The question here is at which biaxial strain in the (11-20) plane the band gap of AlP (wurtzite) reaches 1.79 eV, within 0.04 eV. Calculations with r2SCAN in VASP 6.6.1 are used to answer it. Calculations are available only at the following settings: -3.6, -2.4, -1.2 and 0 %.

We begin at 0 % and obtain 2.30 eV.

Starting at the limit of the range, the first run gave too high a value. The remaining settings all lie on one side of it. Of these, −2.4 % comes next. Its run gives 1.79 eV. With that, the target is met within the tolerance, and the search ends.